**Searching crystals that contain germanium for a wanted effective electron mass**

Our task is to find, among 13 crystals that contain germanium, a crystal whose effective electron mass is 0.136 mₑ, within 0.020 mₑ. We use r2SCAN in the unnamed plane-wave code and calculate one candidate after another. From earlier calculations we already know the minimum direct gap of each candidate. Here they are:

| candidate | minimum direct gap (eV) |
|---|---|
| BaSrGe2O6 (Fm-3m) | 0.38 |
| Al4GeSb2Se (I-42m) | 1.11 |
| HfSiGe2O8 (C2/m) | 3.17 |
| HfGe5N8 (R-3m) | 1.39 |
| ScGaSiGeO7 (P1) | 4.66 |
| Si3GeO8 (P1) | 5.84 |
| Ba2ZrGeO6 (P4/mmm) | 2.65 |
| Hf2GeN4 (I-42d) | 2.11 |
| Ti2ZnGeO6 (R3) | 2.00 |
| Cs2GePbI6 (Fm-3m) | 1.15 |
| MgGeAsP (I2_12_12_1) | 1.65 |
| SiGeO4 (P6_3mc) | 5.13 |
| HfGeO4 (C2/m) | 4.53 |

Earlier results tell us something useful about crystals that contain germanium: when the minimum direct gap is larger, the effective electron mass is mostly larger as well. This guides which candidate we pick. The first candidate is MgGeAsP, which gives 0.401 mₑ. The value is above the target. We move to a smaller minimum direct gap and pick Al4GeSb2Se, with 1.11 eV, which gives 0.170 mₑ. Since the result is too high, the next candidate should have a smaller minimum direct gap. We take BaSrGe2O6 (0.38 eV) and get 0.118 mₑ. So this is the crystal we were looking for, and the search stops here after three runs.